Which of 9 crystals that contain mercury has a minimum optical phonon frequency of 21 cm⁻¹, within 5 cm⁻¹? The minimum optical phonon frequency is calculated with LDA in VASP 6.6.1, one candidate at a time. Known values of mean atomic mass for the candidates are as follows.

| candidate | structure | mean atomic mass (u) |
|---|---|---|
| Hg2SeS | P3m1 | 128.05 |
| HgS | P6_3mc | 116.33 |
| HgCdSe2 | P-4m2 | 117.74 |
| Hg4TeSe2S | Amm2 | 140.00 |
| Mg2CdHg2S5 | I-4m2 | 72.25 |
| Hg6TeSe3S2 | P3m1 | 136.01 |
| Ti3Hg | Cu3Au type | 86.05 |
| AuHgPd2 | Heusler | 152.60 |
| LiHgN | half-Heusler | 73.85 |

Guiding the choice is a trend from earlier results for crystals that contain mercury: those with a higher mean atomic mass mostly have a lower minimum optical phonon frequency.

With Hg6TeSe3S2 as the starting point, the result is 14 cm⁻¹. With the value too low, Hg2SeS is tried next for its lower mean atomic mass of 128.05 u. Result: 19 cm⁻¹. This crystal is the one sought, matching 21 cm⁻¹. The search ends after two runs.